Which of 9 crystals that contain aluminium had a mean nearest-neighbour distance of 2.4639 Å, within 0.0100 Å? To find out, we calculated the mean nearest-neighbour distance of one candidate at a time, using PBE in CP2K 2026.2. Before starting, we collected the known mean atomic mass of each candidate in a table.

| candidate | mean atomic mass (u) |
|---|---|
| TiAl2Pd3 (P-3m1) | 70.18 |
| ScAlN2 (P-4m2) | 24.99 |
| ScTaAl2 (Pmn2_1) | 69.97 |
| AlAg (P4/nmm) | 67.43 |
| Al5Ni4Pt (P4/mmm) | 56.48 |
| HfAl2 (P6_3/mmc) | 77.48 |
| Al2Cd3Pt3 (Pmm2) | 122.05 |
| KAlTeS (Pmm2) | 56.44 |
| Al2GaSb3 (P3m1) | 81.49 |

Our choice was guided by earlier results for crystals that contain aluminium. In those, a higher mean atomic mass had mostly come with a larger mean nearest-neighbour distance.

Our first calculation was for ScTaAl2, which gave 2.6488 Å. Too high. We moved to a crystal with a lower mean atomic mass and chose KAlTeS, at 56.44 u. Its result was 2.6036 Å. Since the value was too high, the next candidate needed a lower mean atomic mass. We took ScAlN2 (24.99 u), which gave 1.9782 Å. At this point the search stopped without a match. Based on the results so far and the rule that guided the search, the crystal we wanted should have had a mean atomic mass between 24.99 u and 56.44 u, but none of the untried candidates fell in that range. The closest result came from KAlTeS, with 2.6036 Å.